For YP (zinc blende), the pressure was sought at which the width of the top valence band equalled 1.08 eV to within 0.04 eV. All runs used PBE in the unnamed plane-wave code. Runs were possible only at -2, -1, 0, 0.9, 2.1, 4.5, 9, 15, 22.5 and 30 GPa.

A first calculation at -1 GPa returned 0.78 eV. This was too low. With only one run, the direction was not yet known, so a second run was made at -2 GPa. It gave 0.75 eV. A linear estimate from the last two results put the target at about 9.00 GPa. The run was made at 9 GPa, the closest setting, and gave 1.08 eV. This satisfied the target value, 1.08 eV, within the tolerance. The search was stopped after three runs.

All runs from the steps above were collected in the table below, earliest first.

| pressure (GPa) | top valence band width (eV) |
|---|---|
| -1 | 0.78 |
| -2 | 0.75 |
| 9 | 1.08 |